## Which of the films with (10-10) faces that contain selenium has the wanted minimum direct gap?

Among 14 films with (10-10) faces that contain selenium, one with a minimum direct gap of 1.59 eV, within 0.04 eV, is wanted. The calculations are done with PBEsol in GPAW 26.7.0, candidate by candidate. For each candidate we already have the mean nearest-neighbour distance from previous calculations:

| candidate | crystal structure | film | mean nearest-neighbour distance (Å) |
|---|---|---|---|
| Zn3TeSe2(10-10) | – | 10 Å, Te at the surface | 2.44 |
| Zn3Se2O(10-10) | – | 10 Å, O at the surface | 2.19 |
| Sn2PbSe2S(10-10) | P-3m1 | 14.5 Å | 2.78 |
| CdPb2SeS2(10-10) | P-3m1 | 14.2 Å | 2.73 |
| Pb6SeS5(10-10) | P-3m1 | 10.9 Å | 2.75 |
| Zn4Se3S(10-10) | – | 14 Å, S at the surface | 2.36 |
| Zn3Se2S(10-10) | – | 10 Å, S at the surface | 2.33 |
| ZnBe3Cd2Te3Se3(10-10) | P31m | 12.2 Å | 2.33 |
| CdSe(10-10) | wurtzite | 18.7 Å | 2.60 |
| ZnSe(10-10) | – | 14 Å, Se at the surface | 2.40 |
| Al6SeC3S2(10-10) | P31m | 10.4 Å | 2.02 |
| MgZnSe2(10-10) | P6_3mc | 10.6 Å | 2.43 |
| Zn4TeSe3(10-10) | – | 14 Å, Te at the surface | 2.44 |
| Zn3SeS2(10-10) | – | 10 Å, Se at the surface | 2.31 |

Among films with (10-10) faces that contain selenium, earlier results suggest that the minimum direct gap is mostly smaller when the mean nearest-neighbour distance is larger. The search makes use of this trend. The search starts with Zn3Se2S(10-10), which gives 1.84 eV. Too high. The next choice is Zn3TeSe2(10-10), with a larger mean nearest-neighbour distance of 2.44 Å, and it yields 1.10 eV. Drawing a straight line through the previous two points, the target should be near a mean nearest-neighbour distance of 2.37 Å. The nearest remaining candidate is Zn4Se3S(10-10), at 2.36 Å, which gives 1.68 eV. From a linear estimate, a mean nearest-neighbour distance of about 2.37 Å should hit the target. Of the remaining crystals, ZnSe(10-10) is closest at 2.40 Å, and its result is 1.60 eV. Since this is close enough to 1.59 eV, we have found the crystal and stop here after four runs.